The target is an effective electron mass of 0.32 mₑ, with a tolerance of 0.02 mₑ, and the candidates are 9 crystals of four elements. Their effective electron mass is calculated individually with LDA in CP2K 2026.2. The structures used here are those obtained earlier by relaxation with r2SCAN.

For each candidate, the table below gives the band gap obtained in previous calculations.

```
candidate    structure  band gap (eV)
MgAl2SnO6          R32           1.68
CsZnAs3O6           R3           2.83
YScIn2N4          C2/m           1.78
MgCu2SiSe4      Pmn2_1           0.69
ScAl4Ga3N8          Cm           3.09
Al3GaInP5          R3m           1.07
Cs3K2AgSb2        R-3m           0.85
Y2InCu3O6         C2/m           1.80
MgZn3Te2Se2         Pm           0.85
```

Earlier results for crystals of four elements show that those with a larger band gap mostly have a larger effective electron mass. This guides the choice of the next candidate.

Starting with MgZn3Te2Se2, one obtains 0.09 mₑ. Too low a result calls for a larger band gap. The candidate MgAl2SnO6, at 1.68 eV, gives 0.33 mₑ. The crystal sought has thereby been found, after two runs in total.